### Tuning Al3Ga3Sb2As3P (Cm) to a set uniaxial stress through the strain along [100] under uniaxial stress

For Al3Ga3Sb2As3P (Cm), the strain along [100] under uniaxial stress is changed until the uniaxial stress comes to −2.9 GPa, within 0.3 GPa. Method: PBEsol. Program: VASP. Runs are available only at -3, -1.5, +1.5 and +3 %.

Run 1 at +3 % gives 3.0 GPa. So far the value is too high. The search moves to +1.5 % because more stretching needs more tensile stress. Result: 1.5 GPa.

The last two runs, joined by a straight line, point to about −2.9 %. The closest available setting is −3 %, which gives −3.0 GPa. This is within the tolerance. The search ends.